Our task is to find the strain along [111] under uniaxial stress at which InP (zinc blende) has a Poisson's ratio of 0.3031, within 0.0010. We shall do this by running PBEsol calculations in Quantum ESPRESSO. You cannot pick any setting you like, though. A run can be carried out at -2.4, -1.2, 0, +1.2 and +2.4 % only.

We begin at 0 %, which gives 0.2927. The value is too low, but with only one run we do not yet know which direction to take. A second run at −1.2 % gives 0.2978.

Fitting a straight line to the last two runs puts the target at about −2.4 %. Running at the nearest available setting, −2.4 %, we obtain 0.3025. The result is close enough to the target value of 0.3031, so no further runs are needed.